# Adjusting pressure to reach a target volume per atom for ScCl3 (ReO3 type)

To identify the pressure giving a volume per atom of 31.9 Å³ (tolerance 0.3 Å³) for ScCl3 (ReO3 type), we performed PBE calculations in the unnamed code at several settings. Runs are available at -2, -1, 0, 0.3, 0.7, 1.5, 3, 5, 7.5 and 10 GPa and at no other settings.

The initial setting of 3 GPa results in 29.1 Å³.

The current value is too low. As pressure lowers the volume per atom, the appropriate next setting is -1 GPa, and this yields 31.8 Å³.

This lies within the tolerance, and the search ends here.